This page records a search among 11 bismuth-doped crystals for a maximum gap near the Fermi level of 0.588 eV (tolerance 0.100 eV). Calculations were done one by one with HSE06 in the unnamed code. From earlier calculations I have the distance to the site's neighbours for every candidate:

```
candidate    crystal structure                      defect  mean distance to neighbours (Å)
Ca3SiO                    Imma  Bi-doped, cell of 40 atoms                           3.4206
AgInTe2                  I-42d  Bi-doped, cell of 32 atoms                           2.9143
Ta2O5                     C2/c  Bi-doped, cell of 28 atoms                           2.0724
CuAgHgSiSe4                I-4  Bi-doped, cell of 32 atoms                           2.8485
SiB3                      Imma  Bi-doped, cell of 64 atoms                           2.1960
In2Ge2O7                  C2/m  Bi-doped, cell of 33 atoms                           2.0655
ScTaO4                    P2/c  Bi-doped, cell of 24 atoms                           2.0831
TaNO                      C2/m  Bi-doped, cell of 48 atoms                           2.1789
La2MgGeO6                  R-3  Bi-doped, cell of 70 atoms                           2.1413
In2S3                     R-3c  Bi-doped, cell of 40 atoms                           2.7667
Al2CuAgTe4                 I-4  Bi-doped, cell of 32 atoms                           2.7397
```

The choice follows a trend seen earlier among bismuth-doped crystals, where a larger distance to the site's neighbours mostly goes with a smaller maximum gap near the Fermi level.

For Bi-doped La2MgGeO6, the first one I calculated, the maximum gap near the Fermi level is 2.616 eV. Above the target, so I went to a larger distance to the site's neighbours. Bi-doped AgInTe2 (2.9143 Å) gives 0.498 eV. This crystal is the match, and the search is finished after two runs.